**Search for the biaxial strain in the (010) plane that gives Ti4Pb2O9F2 (C2/m) the wanted mean nearest-neighbour distance**

Using UPET 0.3.1 with PET-OMat-S, a series of runs for Ti4Pb2O9F2 (C2/m) was made to locate the biaxial strain in the (010) plane that gives a mean nearest-neighbour distance of 2.0148 Å to within 0.0004 Å. Runs are restricted to -2, -1, 0, +1 and +2 %.

Starting at 0 %, the calculation yields 2.0090 Å. The value obtained so far is too low. Since stretching a crystal usually moves its atoms apart, the next run uses +1 %, which gives 2.0150 Å. With this value inside the tolerance, the search is complete.